## Searching crystals that contain mercury for a target minimum direct gap

This search asks which of 14 crystals that contain mercury has a minimum direct gap of 2.199 eV to within 0.060 eV. Candidates are calculated one by one with PBE, using SIESTA. Structure relaxation had been done separately, with PBEsol.

The known mean atomic mass of each candidate is given in the following table.

```
candidate      structure  mean atomic mass (u)
ZnHgS2                P2                 82.52
Zn3Hg2SeS4           R3m                 80.45
HgPb3Te3Se          Amm2                160.50
Cd4HgSe5            P3m1                104.51
MgHg2Te2S           Imm2                118.79
SrHgO2              Pnma                 80.05
Hg2Pb2TeSe3           Pm                147.51
ZnCd4HgTe4Se2       P3m1                115.33
HgSO4             Pmn2_1                 49.44
Hg3PbS4              R3m                117.15
Hg6Si2O7            C2/m                 91.45
Cd4HgS5             P3m1                 81.05
Zn2CdHgS4             Cm                 71.50
Cd4HgTe5            P3m1                128.82
```

In earlier results for crystals that contain mercury, a higher mean atomic mass usually came with a smaller minimum direct gap. The search makes use of this.

The search begins with HgPb3Te3Se. Its calculated minimum direct gap is 0.526 eV. That falls short. A crystal with a lower mean atomic mass is next, namely Zn2CdHgS4 at 71.50 u, giving 1.136 eV. We need a higher value, so we choose HgSO4 with its lower mean atomic mass of 49.44 u. It gives 2.226 eV. This crystal is the one we were looking for.